Ba2TiMoO6 (P4/mmm): adjusting biaxial strain in the (001) plane to reach a set density

We looked for the biaxial strain in the (001) plane at which Ba2TiMoO6 (P4/mmm) has a density of 6.74 g/cm³, to within 0.01 g/cm³, using PET-OMAD-S in UPET 0.3.1. The possible settings were -1.5, -1, -0.5 and 0 %, and runs were restricted to these.

Starting at 0 %, we obtained 6.70 g/cm³. Because stretching a crystal usually lowers its density and the last result was too low, the next setting followed directly: −1 %. Its run gave 6.78 g/cm³. Following a straight line through the last two points, the target should be reached near −0.50 %. We used −0.5 %, the nearest available setting, and obtained 6.74 g/cm³. This was close enough to 6.74 g/cm³, which ended the search after three runs.